**Finding the biaxial strain in the (110) plane at which Na2Se (antifluorite) reaches a set band gap**

Goal: the biaxial strain in the (110) plane at which the band gap of Na2Se (antifluorite) reaches 2.959 eV, within 0.009 eV. Calculations use HSE06@PBE in GPAW. Structures come from an earlier relaxation with PBEsol. Calculations can be done for -1, 0, +1 and +2 % and for no other settings.

The first run is at +2 %. It gives 2.811 eV.

An extreme setting was used for the first run. The value it gave was too low. The search can only move one way from there. 0 % came next. It gave 2.959 eV. The target was 2.959 eV. This result is within the tolerance. No further runs are needed.